## Finding the pressure that gives Co2NiIr (P4/mmm) a chosen maximum atomic spin moment

The question is this. At which pressure does the maximum atomic spin moment of Co2NiIr (P4/mmm) reach 1.36 μB, within 0.01 μB? We answer it with calculations using PBE in VASP. Not every setting can be computed. The runs are limited to 0, 4, 8, 12 and 16 GPa.

We start at 0 GPa. The result is 1.54 μB. The first setting tried was the outermost one available. The value it produced was too high. Only one direction is left open. The next run uses 4 GPa and returns 1.50 μB. From the last two points, a straight line predicts the target at roughly 18.0 GPa. At 16 GPa, the nearest available setting, we get 1.34 μB. The target is now enclosed by the runs at 4 GPa and 16 GPa. We pick 12 GPa in between and obtain 1.40 μB. The settings 12 GPa and 16 GPa are neighbours, and the target of 1.36 μB lies between their results. Neither result is within the tolerance, though. The closest is 16 GPa, with 1.34 μB. A straight line between the two results reaches the target at about 14.7 GPa.